# Finding the biaxial strain in the (001) plane at which AuBr (P4_2/ncm) reaches a target in-plane stress

To answer at which biaxial strain in the (001) plane the in-plane stress of AuBr (P4_2/ncm) reaches -0.56 GPa within 0.05 GPa, runs with PBE+D3(BJ) in VASP 6.6.1 are carried out. Within this work, runs are possible at -1.6, -0.8, +0.8 and +1.6 % and at no other settings.

With +0.8 % as the first setting, the result is 0.20 GPa. It is known that more stretching needs more tensile stress. With the present value too high, the next run therefore uses -0.8 %, which yields -0.24 GPa. A straight line through the last two runs reaches the target at about -1.96 %. The nearest available setting is -1.6 %, and it gives -0.54 GPa. The tolerance is satisfied at this point, which concludes the search.

Gathered here, in order of execution, are all the runs discussed in the preceding paragraphs.

```
strain (%)  in-plane stress (GPa)
0.8                          0.20
-0.8                        -0.24
-1.6                        -0.54
```